### Matching a target maximum atomic spin moment within crystals of space group P4/mmm

Find one of 8 crystals of space group P4/mmm whose maximum atomic spin moment is 1.9 μB, within 0.1 μB. You compute the candidates one after another using AM05 in Quantum ESPRESSO. A separate PBEsol relaxation fixed the crystal structures before this step.

For each candidate we already know the density of states near the Fermi level from previous calculations, as the table shows.

```
candidate  DOS within 0.2 eV of the Fermi level (states/eV per atom)
CoPt                                                            1.11
Mn4Al5Co                                                        0.48
MgCrO2                                                          0.61
NiPt                                                            1.49
Mn4Al5Ni                                                        0.52
FePt                                                            0.65
TaFePb2O6                                                       0.29
MgCoO2                                                          0.71
```

The choice follows a trend from earlier results for crystals of space group P4/mmm. Where the density of states near the Fermi level is higher, the maximum atomic spin moment is mostly smaller.

The search begins with FePt. The calculation yields a maximum atomic spin moment of 2.9 μB. Too high, so you choose CoPt, whose density of states near the Fermi level is higher at 1.11 states/eV per atom. The calculation gives 1.9 μB. With 1.9 μB, CoPt is close enough to 1.9 μB, and you stop after two runs.